## Finding the pressure at which Al2GaSb3 (P3m1) reaches a target minimum direct gap

Finding the pressure at which the minimum direct gap of Al2GaSb3 (P3m1) is 0.71 eV, within 0.01 eV, took several PW91 calculations in ABINIT, which I describe below. Before these calculations, the structures were relaxed with PBEsol. The settings open to us are 0, 1, 2, 3 and 4 GPa, and no other values can be run.

My starting point was 2 GPa, and the result there was 0.65 eV. Since the result was too low and one point alone gives no direction, I added a run at 4 GPa, which came out at 0.78 eV.

The last two runs, joined by a straight line, point to about 2.9 GPa. I ran the nearest setting available, 3 GPa, which came out at 0.71 eV. Since this lies within the tolerance, the search was complete after three runs.